For Zn2TeSe (P-4m2), we look for the pressure at which the mean nearest-neighbour distance equals 2.458 Å within 0.004 Å. Each run uses PET-MAD-S 1.6 in UPET. Our calculations admit no settings other than 0, 2, 4 and 6 GPa.

The first run, at 0 GPa, gives 2.522 Å. So far the value is too high. Given that pressure usually brings the atoms closer together, the search turns to 2 GPa, where the calculation yields 2.492 Å. From a linear estimate through the last two points, the target lies at about 4.3 GPa. At 4 GPa, the closest available setting, the calculation gives 2.466 Å. The last change points the right way without reaching the target, so we push on to 6 GPa. There we find 2.444 Å. No available setting meets the target of 2.458 Å. It lies between the results for the neighbouring settings 4 GPa and 6 GPa, but both miss the tolerance. The search reports 4 GPa as the closest, with 2.466 Å, and a linear interpolation places the target at about 4.7 GPa.